To find the biaxial strain in its plane for which the band gap of GaIn3S4 (single layer) is 2.63 eV (within 0.01 eV), I ran a series of HSE03 calculations in VASP. I took the geometries from a prior relaxation with PBEsol. Only -1, -0.5, 0, +0.5 and +1 % can be used as settings.

At 0 %, the first calculation yields 2.67 eV. The first result exceeds the target. To find out which way to go, I made a second run at +1 % and obtained 2.52 eV. A linear estimate from the last two points gives about +0.27 %, so I chose the nearest available setting, +0.5 %. This yields 2.60 eV. No available setting meets the tolerance. The target of 2.63 eV lies between the results for 0 % and +0.5 %, which are neighbouring settings, but neither is close enough. The closer of the two is +0.5 %, with 2.60 eV. A straight line between the two results reaches the target at about +0.29 %.